At which pressure does the bulk modulus of MgTiO3 (R-3) come to 185.50 GPa, within 2.00 GPa? We find out with PBEsol in VASP. We restrict the search to the settings we can compute, which are 0, 2.5, 5 and 7.5 GPa.

The search starts at 0 GPa, with a result of 175.36 GPa. With the first run placed at the extreme end of the range and its result too low, the search could only move in one direction. 5 GPa was therefore tried next, giving 196.34 GPa. Fit a straight line to the last two points. It predicts the target at about 2.4 GPa. At 2.5 GPa, the nearest setting, we obtain 185.26 GPa. We are within the tolerance now, and the search stops after three runs.